One candidate at a time, the volume per atom of 13 crystals that contain hafnium is calculated with vdW-DF-C09 in SIESTA 5.4.2 until one comes to 10.6 Å³ within 0.5 Å³. The mean atomic mass of each candidate is already known and is listed below.

```
candidate             mean atomic mass (u)
SrHfO2 (R3m)                          74.5
LaHfPt2 (Amm2)                       176.9
Sr2ZrHfO6 (P4/mmm)                    54.1
HfPtSe4 (C2/m)                       114.9
HfPtSe4 (P2/m)                       114.9
ZrHf2SnO8 (P1)                        57.9
HfNb7N8 (Pmmm)                        58.8
Hf2Ni (antifluorite)                 138.6
HfV3N4 (Cmmm)                         48.4
HfNbMoN3 (Imm2)                       68.2
SrHfSnPbO6 (P4/mmm)                   68.8
HfVN2 (Pmmn)                          64.4
HfPtTe4 (P2/m)                       147.3
```

Among crystals that contain hafnium, a higher mean atomic mass has mostly gone with a larger volume per atom in earlier results. The choice follows this.

Candidate one is HfV3N4: 9.4 Å³.

Below target. Next is HfNb7N8, whose mean atomic mass is higher, at 58.8 u. It returns 10.7 Å³.

The search ends with this crystal, which meets the target after two runs.